Among 9 crystals of four elements, we seek one with a band gap of 3.2 eV (within 0.2 eV). Candidates are calculated singly, with r2SCAN+rVV10 in VASP 6.6.1, until one meets this. The calculations use structures that had previously been relaxed with PBEsol.

For each candidate we already know the mean atomic mass, as listed below.

```
candidate    structure  mean atomic mass (u)
Fe2Co2Ni3Pd       Pmm2                 64.01
Zn4SiGeO8         P3m1                 35.02
ScZnAlO4           R3m                 28.76
HfSiN2O             Cc                 50.12
BaTiFe2O6           R3                 39.29
LaLuMgS4          I4mm                 66.63
Al4CoNiRh2        I4mm                 53.92
Na2CaV4O12      P4/nbm                 25.36
ZrHfCN            C2/m                 73.93
```

Among crystals of four elements, a higher mean atomic mass has mostly gone together with a smaller band gap in earlier results, and this is used to choose among the candidates.

We start with BaTiFe2O6. Its band gap is 1.5 eV.

The result is below the target. We therefore move to a lower mean atomic mass and take Na2CaV4O12 (25.36 u), which gives 3.1 eV.

This crystal meets the requirement, and the search is complete.